The goal here is to find, among 10 crystals that contain oxygen, a crystal with a volume per atom of 10.707 Å³, within 0.200 Å³. Each candidate is calculated separately with PBEsol in VASP 6.6.1. For every candidate, the mean atomic mass is already known. It is given in the following table.

```
candidate,mean atomic mass (u)
Ta3SbN4O4 (Cm),65
MnNiBi2O6 (R3),63
SrZrO3 (Pnma),45
MnPtO3 (R3c),60
Zr3Hf3N4O6 (Cm),60
Rb3KHg2O4 (Amm2),76
Mg2HfTiO6 (P4mm),37
VAu4O4 (I-42m),100
Mn2ZnO4 (I4_1/amd),34
BaCaHfSnO6 (F-43m),57
```

In earlier results for crystals that contain oxygen, the mean atomic mass and the volume per atom mostly rise together, so a higher mean atomic mass points to a larger volume per atom. This guides the choice. The search starts with BaCaHfSnO6, which gives 13.723 Å³. Since the result is above the target, we look for a lower mean atomic mass. SrZrO3, at 45 u, gives 13.714 Å³. The value lies above the target. We therefore choose a crystal with a lower mean atomic mass, namely Mn2ZnO4 (34 u), which gives 10.657 Å³. That is close enough to 10.707 Å³, and the search among the crystals is complete.